This entry determines, by LDA calculations in GPAW, the pressure at which TiSe2 (CdI2 type) attains a volume per atom of 19.74 Å³ within 0.03 Å³. For this question I am restricted to runs at 0, 0.5, 1, 1.5 and 2 GPa.

Beginning with 1 GPa, I get 19.37 Å³. So far the result is too low. It is known that pressure lowers the volume per atom. This points me to 0 GPa, and that run gives 19.74 Å³. This is within the tolerance, so I stop here.